We want to find, among 10 point defects in crystals that contain selenium, a crystal with a change in volume per atom of 1.44 %, allowing 0.06 % either way. The change in volume per atom is calculated one candidate after another with PBE+D3(BJ) in GPAW.

Earlier calculations give the distance to the site's neighbours of each candidate, as listed in the table below.

<table>
<tr><th>candidate</th><th>crystal structure</th><th>defect</th><th>mean distance to neighbours (Å)</th></tr>
<tr><td>W3SeS5</td><td>Cm</td><td>Mo-doped, cell of 27 atoms</td><td>2.4288</td></tr>
<tr><td>Ga6In2TeSe7</td><td>P3m1</td><td>16.7% Sn</td><td>2.8468</td></tr>
<tr><td>Mo2Se3S</td><td>P3m1</td><td>Br-doped, cell of 24 atoms</td><td>2.6211</td></tr>
<tr><td>ZrWSe2S2</td><td>P3m1</td><td>25% Cl</td><td>2.6109</td></tr>
<tr><td>In4TeSe2S</td><td>P3m1</td><td>12.5% As</td><td>2.6056</td></tr>
<tr><td>Pt2TeSeS2</td><td>Pm</td><td>I-doped, cell of 24 atoms</td><td>2.6896</td></tr>
<tr><td>WMoSe2S2</td><td>P3m1</td><td>Ti-doped, cell of 24 atoms</td><td>2.4585</td></tr>
<tr><td>Sn3Se4S2</td><td>P3m1</td><td>25% Cl</td><td>2.8449</td></tr>
<tr><td>Ga4Te3Se</td><td>P3m1</td><td>Bi-doped, cell of 32 atoms</td><td>2.6981</td></tr>
<tr><td>NbWSe2S2</td><td>P-6m2</td><td>Cl-doped, cell of 24 atoms</td><td>2.5049</td></tr>
</table>

Earlier results for point defects in crystals that contain selenium show that those with a larger distance to the site's neighbours mostly have a larger change in volume per atom, and we use this to guide the choice among the candidates.

For In4TeSe2S with 12.5% As, our first candidate, the result is 0.07 %. This is too low, so we turn to a crystal with a larger distance to the site's neighbours: Sn3Se4S2 with 25% Cl, whose distance to the site's neighbours is 2.8449 Å. It gives 1.40 %. With this result the search ends, since the crystal matches the target of 1.44 %.